Sought is a crystal among 15 crystals that contain gallium whose minimum direct gap is 1.6 eV (within 0.1 eV). Candidates are calculated one after the other with evGW0@r2SCAN, using VASP. The calculations were done on structures that had previously been relaxed with r2SCAN. For each candidate, the mean atomic mass is known beforehand. These values are listed here.

<table>
<tr><th>candidate</th><th>structure</th><th>mean atomic mass (u)</th></tr>
<tr><td>InGaZnO4</td><td>R3m</td><td>45</td></tr>
<tr><td>AlGa2P3</td><td>I-4m2</td><td>43</td></tr>
<tr><td>Ga3In2As5</td><td>Imm2</td><td>81</td></tr>
<tr><td>GaIn6P7</td><td>R3</td><td>70</td></tr>
<tr><td>Al3Ga2As4P</td><td>Imm2</td><td>55</td></tr>
<tr><td>ScGa3C3</td><td>P6_3/mmc</td><td>41</td></tr>
<tr><td>ScGaAg2S4</td><td>I-42m</td><td>57</td></tr>
<tr><td>AlGa2Sb3</td><td>I-4m2</td><td>89</td></tr>
<tr><td>MgGaInO4</td><td>R3m</td><td>39</td></tr>
<tr><td>Ga2CuAgO4</td><td>P-6m2</td><td>47</td></tr>
<tr><td>GaN</td><td>wurtzite</td><td>42</td></tr>
<tr><td>Ga2O3</td><td>C2/m</td><td>37</td></tr>
<tr><td>AlGa2In2P5</td><td>R3m</td><td>55</td></tr>
<tr><td>AlGa2As3</td><td>I-4m2</td><td>65</td></tr>
<tr><td>AlGaIn2Te4</td><td>I-42m</td><td>105</td></tr>
</table>

Among crystals that contain gallium, a higher mean atomic mass has mostly been found together with a smaller minimum direct gap in earlier results. The choice of the next candidate was guided by this. A first calculation for ScGaAg2S4 yields 3.0 eV. Too high a value is found, so the search moves to a higher mean atomic mass. For Ga3In2As5, with 81 u, 0.9 eV is obtained. The linear estimate from the last two results is a mean atomic mass of about 73 u. The remaining candidate nearest to that is GaIn6P7, at 70 u, and it gave 1.5 eV. With this, the sought crystal is found, and no further candidates were calculated.